We looked for a maximum zone-centre phonon frequency without LO shift of 130.39 cm⁻¹, within 20.00 cm⁻¹, among 10 crystals of three elements. One candidate at a time was calculated with SevenNet-l3i5 in SevenNet 0.13.0.

The table below gives the known mean atomic mass for each candidate.

| candidate | structure | mean atomic mass (u) |
|---|---|---|
| KTaO3 | cubic perovskite | 53.6 |
| Nb2CrN3 | P-6m2 | 46.6 |
| FePd3B2 | Fmm2 | 66.1 |
| SiGe3C2 | P6_3/mmc | 45.0 |
| Sr4P2O | I4/mmm | 61.2 |
| Cu2AgSn | Heusler | 88.4 |
| NaEuTl2 | P4/mmm | 145.9 |
| VSiGe | Fdd2 | 50.6 |
| MnCoP | P-62m | 48.3 |
| LaNbO4 | P-4m2 | 49.3 |

Among crystals of three elements, a higher mean atomic mass mostly goes with a lower maximum zone-centre phonon frequency without LO shift, according to earlier results. We use this to guide the search. The first candidate was MnCoP, with a maximum zone-centre phonon frequency without LO shift of 392.87 cm⁻¹. To lower the result, the next candidate needed a higher mean atomic mass. Cu2AgSn, with 88.4 u, gave 143.06 cm⁻¹. It is therefore the crystal that was looked for. The search required two runs.